The task is to find, among 12 crystals that contain oxygen, one with a density of 5.35 g/cm³ within 0.09 g/cm³. Each candidate is calculated in turn with r2SCAN+D4 in the unnamed plane-wave code.

Already available for every candidate is its mean atomic mass:

\begin{tabular}{lrr}
\hline
candidate & structure & mean atomic mass (u) \\
\hline
AlGaO3 & R-3 & 28.94 \\
Mg2ZnO3 & P-3m1 & 27.00 \\
Sr3SiO & Pnma & 61.39 \\
Ba2Cu2O3 & C2/m & 64.25 \\
Ag2SO4 & Fddd & 44.54 \\
SrZnO2 & Pnma & 46.25 \\
MgZnO2 & R-3m & 30.42 \\
SrZn2O3 & Immm & 44.40 \\
Bi2SeO2 & I4/mmm & 105.79 \\
Be4SO3 & P-43m & 14.51 \\
La4TeSO4 & Cmmm & 77.93 \\
AlGa2InO6 & Cm & 37.72 \\
\hline
\end{tabular}

Since earlier results for crystals that contain oxygen mostly pair a higher mean atomic mass with a higher density, this trend directs the search.

For SrZnO2, the first candidate, the calculation gives 5.64 g/cm³. Too high. Next is SrZn2O3, chosen for its lower mean atomic mass of 44.40 u, and it gives 6.04 g/cm³. The result for SrZn2O3 moved away from the target, against the rule of thumb, so mean atomic mass is not all that counts. The search continues. To bring the value down, MgZnO2 is taken next, since its mean atomic mass is lower (30.42 u). The result is 5.36 g/cm³. Since this result meets the target within the tolerance, this crystal is the answer.